Take Ta4NbN5 (Amm2). We change its biaxial strain in the (001) plane until the mean nearest-neighbour distance is 2.1716 Å, within 0.0020 Å. The calculations are PBEsol, done in Quantum ESPRESSO 7.5. Nothing between the listed points is computed. The available settings are -3, -2, -1 and 0 %.

Start with 0 %. The value comes out at 2.2114 Å. The value came out too high. What we know is that stretching a crystal usually moves its atoms apart. So -1 % is the sensible next step. It gives 2.1982 Å. Draw a straight line through the last two runs. It hits the target at about -3.0 %. The nearest setting we can use is -3 %, and it gives 2.1705 Å. That result falls inside the tolerance. The search ends here, with three runs in total.

The table below lists every run described so far. They appear in the order in which they were done.

| strain (%) | mean nearest-neighbour distance (Å) |
|---|---|
| 0 | 2.2114 |
| -1 | 2.1982 |
| -3 | 2.1705 |